The target is a surface energy of 0.6 J/m², within 0.1 J/m². There are 12 films with (11-20) faces to choose from. Candidates are calculated one by one, using PET-OMAD-S in UPET 0.3.1.

Earlier calculations give the mean nearest-neighbour distance of each candidate. The table lists them.

\begin{tabular}{lrrr}
\hline
candidate & crystal structure & film & mean nearest-neighbour distance (Å) \\
\hline
Ba2TlPCl2(11-20) & P-6m2 & 6.7 Å & 2.97 \\
SnGeSiC(11-20) & P3m1 & 5.6 Å & 2.04 \\
Al3Ir(11-20) & P6\_3/mmc & 6.4 Å & 2.48 \\
ZnCdTe2(11-20) & P3m1 & 4.5 Å & 2.62 \\
Zn3CuAg(11-20) & P3m1 & 4.2 Å & 2.50 \\
InN(11-20) & wurtzite & 9.0 Å & 2.11 \\
CaMgTe2(11-20) & P3m1 & 7.1 Å & 2.80 \\
SrMg2Bi2(11-20) & P-3m1 & 4.8 Å & 2.96 \\
MgZn3O4(11-20) & R-3m & 4.6 Å & 2.02 \\
Y2SeO2(11-20) & P-3m1 & 3.8 Å & 2.25 \\
TiNbCN(11-20) & R3m & 9.3 Å & 2.07 \\
Ga2InSbAs2(11-20) & P3m1 & 6.3 Å & 2.51 \\
\hline
\end{tabular}

Among films with (11-20) faces, a larger mean nearest-neighbour distance mostly goes with a lower surface energy. Earlier results show this. We use it to pick the next candidate.

1. The search begins with TiNbCN(11-20). The surface energy is 3.1 J/m².
2. The result is above the target. A crystal with a larger mean nearest-neighbour distance is needed. Ba2TlPCl2(11-20) has a mean nearest-neighbour distance of 2.97 Å, and it gives 0.4 J/m².
3. A linear estimate points to a mean nearest-neighbour distance of roughly 2.90 Å. Of the remaining crystals, SrMg2Bi2(11-20) is closest, with 2.96 Å. The calculation gives 0.5 J/m².

This is the crystal we were looking for.